Problem: find the thickness of a film with (001) faces for which the calculated mean nearest-neighbour distance of TiCu4S4 (I-42m) lies within 0.0008 Å of 2.2982 Å. Method: PET-MAD-S 1.6, in UPET. Only the following settings are available for runs: 5.3, 10.7, 16 and 21.4 Å.

The run at 21.4 Å comes first and gives 2.2998 Å.

The result at the extreme setting exceeds the target, which leaves settings on a single side. Of these, 16 Å is the next to run, and it returns 2.2978 Å. This result is close enough to the target of 2.2982 Å, and we stop here after two runs.